The aim is to find, among 11 crystals of space group R3m, a crystal with a mean nearest-neighbour distance of 2.709 Å, to within 0.040 Å. Each candidate is calculated in turn with PET-OMat-S in UPET. Each candidate's mean atomic mass is known in advance. The table gives it.

\begin{tabular}{lr}
\hline
candidate & mean atomic mass (u) \\
\hline
In5Sb4As & 113.61 \\
YH3C3O6 & 17.23 \\
Si7PbC8 & 31.24 \\
BaSrTi2O6 & 41.67 \\
Hg7Te5Se2 & 157.15 \\
LiSnTeSe & 83.06 \\
Y5Ga2N7 & 48.72 \\
KBrO3 & 33.40 \\
AlCuS2 & 38.66 \\
AlBPN & 20.69 \\
ZnRhP2 & 57.56 \\
\hline
\end{tabular}

Within crystals of space group R3m, earlier results link a higher mean atomic mass to a larger mean nearest-neighbour distance in most cases. I let this steer the search. The first candidate is KBrO3, and its mean nearest-neighbour distance comes out as 1.921 Å. That is too low, so I turn to a crystal with a higher mean atomic mass: LiSnTeSe, at 83.06 u. It gives 2.870 Å. Above the target, so the next candidate should have a lower mean atomic mass. ZnRhP2, at 57.56 u, gives 2.285 Å. The search closes without a hit. Aiming at 2.709 Å, I expected the wanted mean atomic mass to fall between 57.56 u and 83.06 u, following the results so far and the search rule. No candidate left untried falls in that range. My closest result was 2.870 Å, for LiSnTeSe.